**Locating the pressure at which LiCl (rock salt) attains a prescribed shear modulus**

For LiCl (rock salt), the aim is to find the pressure at which the shear modulus comes to 34.13 GPa within 0.70 GPa. Calculations with PBEsol, carried out in VASP 6.6.1, settle the matter. At our disposal are runs at the settings 0, 2.5, 5 and 7.5 GPa and at no others, and it is within this set that the answer has to be found.

At 7.5 GPa, the starting point, the result is 38.75 GPa. The search began at an end of the available settings, where the result proved too high. With every remaining option on the opposite side, the natural next step was 2.5 GPa, and it produced 29.34 GPa. Drawing a straight line through the last two points, one expects the target near 5.0 GPa. The run at 5 GPa, the nearest setting to this, yields 34.29 GPa. This lies within the tolerance, and the search ends here.